**Tuning the minimum direct gap of AlGa3P4 (Amm2) through the pressure**

The aim of this part of the work was to locate the pressure for which the minimum direct gap of AlGa3P4 (Amm2) equals 1.455 eV within a tolerance of 0.006 eV. The calculations were carried out with PBEsol in ABINIT. Since runs are possible only at 0, 1.5, 3, 4.5 and 6 GPa, the answer is restricted to these values.

An initial calculation at 0 GPa yields 1.502 eV.

With the first run at the edge of the range giving too high a value, the search could continue in one direction only, and the run at 1.5 GPa then gave 1.470 eV.

Although the change went the right way, it was too small, and the next calculation was therefore made further on, at 3 GPa. It yields 1.439 eV.

Between the neighbouring settings 1.5 GPa and 3 GPa the result passes the target of 1.455 eV, yet neither setting gives a value within the tolerance, so the search concluded without a match. The nearer result belongs to 1.5 GPa (1.470 eV), and interpolating linearly suggests the target would be met at about 2.2 GPa.